To find out which biaxial strain in the (001) plane gives ZrHf2C3 (Cmcm) a volume per atom of 12.589 Å³, within 0.020 Å³, we carry out a series of PBE calculations in GPAW 26.7.0. Calculations are available only at the following settings: -2.4, -1.6, -0.8 and 0 %.

The first run, at 0 %, gives 12.752 Å³. With the result too high, we can rely on a simple physical fact: stretching a crystal usually gives it more volume. The setting that this suggests next is -1.6 %, and it gives 12.428 Å³.

Following a straight line through the previous two results leads to about -0.80 %, so the next run is at -0.8 %. It gives 12.589 Å³. The result lies within the tolerance of the target value, so no further runs are needed.